# Search among crystals of space group P-6m2 that contain sulfur for a target formation energy

Among 11 crystals of space group P-6m2 that contain sulfur, one with a formation energy of -1.0917 eV/atom, within 0.0300 eV/atom, was sought. Candidates were calculated one after another with MACE-MPA-0 in MACE 0.3.16. The table below records the volume per atom of each candidate, taken from earlier calculations.

<table>
<tr><th>candidate</th><th>volume per atom (Å³)</th></tr>
<tr><td>Al4AsPS3</td><td>19.62</td></tr>
<tr><td>NaLiS2</td><td>19.84</td></tr>
<tr><td>ZrMoCS</td><td>13.98</td></tr>
<tr><td>La3PbAs3S</td><td>33.36</td></tr>
<tr><td>Al2GaInS6</td><td>20.95</td></tr>
<tr><td>BaSrSn2S6</td><td>26.14</td></tr>
<tr><td>ZnBeS2</td><td>17.78</td></tr>
<tr><td>CoCuS2</td><td>15.87</td></tr>
<tr><td>V2SiS2N2</td><td>11.70</td></tr>
<tr><td>Co2SeS</td><td>13.76</td></tr>
<tr><td>BaSrGe2S6</td><td>23.70</td></tr>
</table>

For crystals of space group P-6m2 that contain sulfur, earlier results indicated that the formation energy was mostly lower when the volume per atom was larger. Candidates were picked on that basis.

For V2SiS2N2, the first candidate, the result was -0.7746 eV/atom. Since the value exceeded the target, ZnBeS2 was chosen for its larger volume per atom of 17.78 Å³. Its result was -0.6350 eV/atom. Against expectation, ZnBeS2 moved the result away from the target, showing that the volume per atom did not account for everything. The search continued. Since the value exceeded the target, BaSrSn2S6 was chosen for its larger volume per atom of 26.14 Å³. Its result was -0.9675 eV/atom. Above target, so the search moved to a larger volume per atom: La3PbAs3S (33.36 Å³) gave -1.0984 eV/atom. The match was found here, after four runs.